Goal: the biaxial strain in the (110) plane at which the mean nearest-neighbour distance of ZrHfTi2O8 (P-4m2) reaches 1.9713 Å, within 0.0008 Å. Calculations with AM05 in SIESTA answer this. At present, runs can be done only at -2.4, -1.6, -0.8 and 0 %.

The first result, at 0 %, is 1.9811 Å.

The value so far is too high. Since stretching a crystal usually moves its atoms apart, the next run used -1.6 %, which gave 1.9727 Å.

The last step went the right way but not far enough, so the next run is at -2.4 %, further on. It gives 1.9688 Å.

The target of 1.9713 Å lies between the results for -2.4 % and -1.6 %, which are neighbouring settings, but neither result is within tolerance. The closest is -1.6 %, with 1.9727 Å. A straight line between the two results reaches the target at about -1.89 %.